Among 9 films that contain niobium, I want the one whose ionisation energy comes to 6.543 eV within 0.060 eV. The ionisation energy is calculated with PBEsol in Quantum ESPRESSO, candidate by candidate. From earlier calculations I already have the band gap of each candidate:

```
candidate         crystal structure   film  band gap (eV)
NbCrO4(100)                   I-4m2  3.9 Å           0.46
LiNbO2(11-20)              P6_3/mmc  7.2 Å           0.33
NaNbO3(10-11)                   R-3  4.4 Å           3.89
Sc2TaNbO8(001)                 Immm  3.4 Å           2.19
Na2TaNbO6(11-20)                R-3  5.5 Å           3.47
Nb2SeCO2(100)                  P2_1  5.4 Å           1.00
NbMnO4(100)                   I-4m2  3.9 Å           1.01
MgNb2O5(001)                   Cmcm  4.9 Å           1.27
LiNbO3(0001)                    R-3  9.5 Å           4.05
```

My choice follows earlier results for films that contain niobium, in which a larger band gap mostly came with a higher ionisation energy.

I start with MgNb2O5(001): 5.116 eV.

Below target, so I go to Na2TaNbO6(11-20), with a larger band gap of 3.47 eV, and get 6.036 eV.

Too low. I switch to a larger band gap, choosing LiNbO3(0001) at 4.05 eV: 6.788 eV.

Drawing a straight line through the last two points, I expect the target near a band gap of 3.86 eV. I take NaNbO3(10-11) (3.89 eV) and get 6.525 eV.

It matches 6.543 eV within the tolerance, so this is the crystal I wanted.